Al2GaP3 (P3m1): finding the strain along [0001] under uniaxial stress for a given volume per atom

For Al2GaP3 (P3m1), which strain along [0001] under uniaxial stress gives a volume per atom of 20.40 Å³, within 0.02 Å³? Each run is an r2SCAN calculation in VASP. The calculations can be done at -1.6, -0.8, 0, +0.8 and +1.6 % and at no other setting.

At -1.6 %, the first run gives 20.21 Å³.

Because stretching a crystal usually gives it more volume and the current value is too low, the next setting to try is 0 %. This yields 20.40 Å³. The target was 20.40 Å³. This result is within the tolerance, so the search ends.